Take CuAu5Sn6 (P-3m1). We change its biaxial strain in the (0001) plane until the density is 11.011 g/cm³, within 0.020 g/cm³. The calculations are PBEsol, done in the unnamed code. Nothing between the listed points is computed. The available settings are -1.6, -0.8, 0, +0.8 and +1.6 %.

Start with 0 %. The value comes out at 11.186 g/cm³. Right now we are too high. From physics, stretching a crystal usually lowers its density. So the next run should use +0.8 %. That run gives 11.063 g/cm³. We moved toward the target but stopped short. The next run is at +1.6 %, further on. That gives 10.940 g/cm³. The target 11.011 g/cm³ is between two neighbouring settings, +0.8 % and +1.6 %. Each result is outside the tolerance. The closer of the two is +0.8 %, which gives 11.063 g/cm³. If we connect the two results with a straight line, it reaches the target at about +1.14 %.